The question is at which pressure the bulk modulus of AlIr (CsCl type) reaches 271.7 GPa, within 2.0 GPa. I answered it with PBEsol calculations in VASP 6.6.1. At the moment the only settings I can compute are 0, 2.5, 5 and 10 GPa.

The first run, at 0 GPa, gives 249.6 GPa. My first run sat at the very end of the available settings. Its value came out too low. So the search can only move in one direction. I ran 2.5 GPa next. The result is 261.0 GPa. A linear estimate through the last two runs points to about 4.8 GPa. 5 GPa is the nearest setting available, and it gives 272.3 GPa. That is within the tolerance, so the search stops here.